We determine the thickness of a film with (110) faces at which BeSiAs2 (I-42d) has an electron affinity of 4.728 eV. The tolerance is 0.003 eV. Calculations use r2SCAN as implemented in GPAW 26.7.0. Calculations are available only at 3.8, 7.5, 11.3 and 15.1 Å.

The first run, at 3.8 Å, gives 4.327 eV.

Starting from the end of the range gives a value that falls short of the target. All remaining settings lie on one side. The next choice is 11.3 Å, giving 4.737 eV.

The target lies between the results at 3.8 Å and 11.3 Å, so the next run is at 7.5 Å, between the two. It gives 4.729 eV.

With this result inside the tolerance, the search stops.

A complete list of runs, in order of execution, follows.

```
thickness (Å),electron affinity (eV)
3.8,4.327
11.3,4.737
7.5,4.729
```